The question is at which biaxial strain in the (010) plane the mean nearest-neighbour distance of NaLiCu2O4 (P-1) reaches 1.9489 Å, within 0.0004 Å. Calculations with PBE in VASP 6.6.1 answer it. The calculations cover only the settings 0, +0.5, +1 and +1.5 %.

Starting at 0 %, the value is 1.9462 Å. The next run uses +1 % and gives 1.9515 Å. This choice follows from the last result, which was too low, and from the fact that stretching a crystal usually moves its atoms apart. A linear estimate from the last two runs puts the target near +0.51 %. The closest available setting is +0.5 %, which gives 1.9489 Å. This is within the tolerance. The search ends here.